For In2SbAs (P3m1), the mean nearest-neighbour distance should be 2.779 Å, within 0.002 Å. Which biaxial strain in the (0001) plane gives this? PBE calculations in SIESTA are used to find out. We can run the calculation at 0, +1, +2 and +3 % only.

The first run is at 0 %. It gives 2.747 Å.

The result is too low. Recall that stretching a crystal usually moves its atoms apart. We therefore try +2 % and get 2.767 Å.

The last two runs give a straight line. It reaches the target at about +3.2 %. We run at +3 %, the nearest setting, and get 2.778 Å.

This is within the tolerance of the target value. We stop here after three runs.